Here we search for the strain along [111] under uniaxial stress that gives Ni3Ge (Cu3Au type) a volume per atom of 11.31 Å³, within 0.01 Å³. Each run is a calculation with r2SCAN-L in VASP. The available settings are -0.8, 0, +0.8 and +1.6 %, and runs can only be done at these values.

The first run, at 0 %, gives 11.23 Å³.

The current result is too low. We can use what we know, namely that stretching a crystal usually gives it more volume, to pick +0.8 % as the next setting. It gives 11.27 Å³.

With a straight line through the two latest results, we expect the target near +1.60 %. The nearest setting we have is +1.6 %, and there we get 11.32 Å³.

This falls within the tolerance, so the search is finished.